**Searching crystals of three elements for a chosen formation energy**

Which of 10 crystals of three elements has a formation energy of −2.53 eV/atom, within 0.10 eV/atom? We calculate the formation energy of one candidate at a time with r2SCAN in the unnamed code. The following table collects the mean nearest-neighbour distance of each candidate, as known from earlier calculations.

```
candidate,structure,mean nearest-neighbour distance (Å)
Si3GeO8,P2/m,1.7850
Ge3SnO8,Immm,1.8979
Si5Ge2Sn,Cm,2.3992
Ag4PbSb2,R-3m,2.9160
PtRhIr2,P4mm,2.6903
InCu6Sn,Pmm2,2.5538
Zr3GeO8,P4/mmm,2.1653
HfWN,P3m1,2.1665
Lu3ZrP4,Pm-3m,2.7222
YNiBi,half-Heusler,2.7927
```

Earlier data on crystals of three elements suggest that the mean nearest-neighbour distance and the formation energy rise together: a larger mean nearest-neighbour distance mostly comes with a higher formation energy. The choice of candidates follows this.

PtRhIr2 goes first, with a formation energy of 0.00 eV/atom. Too high. We turn to Ge3SnO8, whose mean nearest-neighbour distance is smaller at 1.8979 Å, and obtain −1.79 eV/atom. That is too high, so we pick a crystal with a smaller mean nearest-neighbour distance: Si3GeO8, with 1.7850 Å. It gives −2.59 eV/atom. With that, the search finds its crystal and ends.